At what biaxial strain in the (001) plane is the maximum zone-centre phonon frequency without LO shift of Ga2InN3 (I-4m2) equal to 556.0 cm⁻¹, within 1.0 cm⁻¹? We settle this with CHGNet 0.3.0 calculations in the chgnet package. Keep in mind that the runs are limited to -2, -1, 0, +1 and +2 %.

Our first calculation is at 0 %, and it gives 558.4 cm⁻¹. Too high so far. A second run at -1 %, to learn the direction, gives 579.5 cm⁻¹. The value moved away from the target, so the next run is at +1 %, in the opposite direction, giving 551.5 cm⁻¹. No setting works here. The settings 0 % and +1 % are neighbours, and the target 556.0 cm⁻¹ falls between their results without either being close enough. The best we can do is 0 %, at 558.4 cm⁻¹. Interpolating linearly, the target would be hit at about +0.3 %.